**Which thickness of a film with (001) faces gives the wanted density of states near the Fermi level for RuO2 (rutile)**

I looked for the thickness of a film with (001) faces at which RuO2 (rutile) has a density of states near the Fermi level of 0.43 states/eV per atom, within 0.01 states/eV per atom. The runs used PBEsol in SIESTA 5.4.2. We can only run it at 4.7, 6.2, 7.8 and 9.4 Å.

The starting point was 4.7 Å, which gave 0.70 states/eV per atom. The value from the first run was too high, and that run already used an extreme setting. So the search can only go one way. 6.2 Å comes next and gives 0.59 states/eV per atom. Still short of the target, though the direction was right. I tried 9.4 Å next. The result was 0.43 states/eV per atom. This lies within the tolerance of the target. The search took three runs.

Below is each run I described, in the same order.

<table>
<tr><th>thickness (Å)</th><th>DOS within 0.2 eV of the Fermi level (states/eV per atom)</th></tr>
<tr><td>4.7</td><td>0.70</td></tr>
<tr><td>6.2</td><td>0.59</td></tr>
<tr><td>9.4</td><td>0.43</td></tr>
</table>